Tuning the in-plane stress of SnPb4Se5 (I4/mmm) by biaxial strain in the (001) plane

We run UPET 0.3.1 with PET-OMAD-S at several values of the biaxial strain in the (001) plane until the in-plane stress of SnPb4Se5 (I4/mmm) lies within 0.3 GPa of −1.5 GPa. We restrict the calculations to the settings -2, -1, +1 and +2 %, since the setup admits no others.

The first run, at +1 %, gives 1.3 GPa. So far the value is too high. We know that more stretching needs more tensile stress. The next run therefore uses −2 % and returns −3.0 GPa. A straight line through the last two runs reaches the target at about −1.0 %. The nearest available setting is −1 %, and it gives −1.4 GPa. This is close enough to the target of −1.5 GPa, and the protocol ends after three runs.